Which of the 8 crystals of space group P3m1 has a shear modulus of 10.4 GPa, within 1.0 GPa? We calculate the shear modulus of one candidate after another with revPBE in SIESTA.

Earlier calculations provide the volume per atom for each of the candidates, which we collect in the table below.

```
candidate	volume per atom (Å³)
MgCd3Se4	30.52
Pb2SeS	30.38
ZnSiN2	10.97
YAlN2	14.69
MgCd3Te4	37.53
Al3As2P	23.10
Al3P2N	17.50
GaInSb2	34.60
```

For crystals of space group P3m1, earlier results indicate that the volume per atom and the shear modulus mostly move in opposite directions, with a larger volume per atom going with a lower shear modulus. We let this guide the search.

The first candidate is MgCd3Se4, whose shear modulus comes out at 14.1 GPa.

Since the result is above the target, we turn to a crystal with a larger volume per atom, namely GaInSb2 (34.60 Å³). It gives 21.8 GPa.

The result for GaInSb2 moved away from the target, against the rule of thumb, so the volume per atom is not all that counts. The search continues nonetheless. Since the result is above the target, we turn to a crystal with a larger volume per atom, namely MgCd3Te4 (37.53 Å³). It gives 10.5 GPa.

We have therefore found the crystal in question and can stop here.